A search among films that contain mercury for a chosen band gap

Calculations in VASP 6.6.1 with PBE give the band gap of one candidate at a time. The search covers 10 films that contain mercury. The target is 0.88 eV, within 0.07 eV. From earlier calculations, we already have the mean nearest-neighbour distance for each candidate:

```
candidate         crystal structure                    film  mean nearest-neighbour distance (Å)
CdHgTeSe(11-20)                   –  9 Å, Te at the surface                                2.703
ZnHg(001)                         –  8 Å, Zn at the surface                                2.726
HgSe(11-20)                wurtzite                   6.6 Å                                2.649
MgZn2HgO4(11-20)               P3m1                   5.0 Å                                1.945
HgTe(10-10)                  P3_221                  15.1 Å                                2.745
CdHg(11-20)                    R-3m                   3.5 Å                                3.073
MgHg2Te2Se(100)               I-4m2                   6.9 Å                                2.739
ZnCdHgSe3(11-20)               P3m1                   4.3 Å                                2.511
Ni2HgSi(110)                 P4/mmm                  12.1 Å                                2.444
Cd2HgSeS2(11-20)               P3m1                   4.3 Å                                2.511
```

Earlier results for films that contain mercury show a trend. Those with a larger mean nearest-neighbour distance mostly have a smaller band gap. This guides the choice. We start with HgSe(11-20). The result is 1.01 eV. Too high. We move to a larger mean nearest-neighbour distance and pick CdHgTeSe(11-20) (2.703 Å). The result is 1.16 eV. CdHgTeSe(11-20) did not follow the trend. Its result lies further from the target. Clearly mean nearest-neighbour distance is only part of the picture. The search goes on. Since the value exceeds the target, the next candidate is HgTe(10-10), whose mean nearest-neighbour distance is larger at 2.745 Å. Its result is 0.84 eV. This is within the tolerance. It is the crystal we were looking for.